## Tuning the volume per atom of Ge3Sn5 (Cm) through the strain along [010] under uniaxial stress

To find the strain along [010] under uniaxial stress at which Ge3Sn5 (Cm) attains a volume per atom of 31.853 Å³, within 0.020 Å³, we performed a series of PET-OMat-S calculations with UPET. Since runs are possible only at 0, +1, +2 and +3 %, the answer is restricted to these values.

The search started from +3 %, which gives a value of 32.184 Å³.

It is known that stretching a crystal usually gives it more volume. As the current result was too high, this pointed to +2 % as the next setting, and the run there gave 32.029 Å³.

From a linear estimate through the previous two runs, the target should lie at about +0.9 %. The closest setting that can be used is +1 %, and it gives 31.862 Å³.

This is close enough to the target of 31.853 Å³ to fall within the tolerance, which ended the search.